Tuning the density of CaCo4O8 (R-3m) by strain along [0001] under uniaxial stress

We look for the strain along [0001] under uniaxial stress that brings the density of CaCo4O8 (R-3m) to 4.42 g/cm³, to within 0.01 g/cm³, calculating with PET-OMat-S in UPET. The settings available for the runs were -1, 0, +1 and +2 %, and no others.

Our first run is at +2 %, and it comes out at 4.35 g/cm³. The value so far is too low. Since stretching a crystal usually lowers its density, the next setting should lie on the side that corrects this, so we try 0 %, which gives 4.42 g/cm³. With this result inside the tolerance, we can stop the search.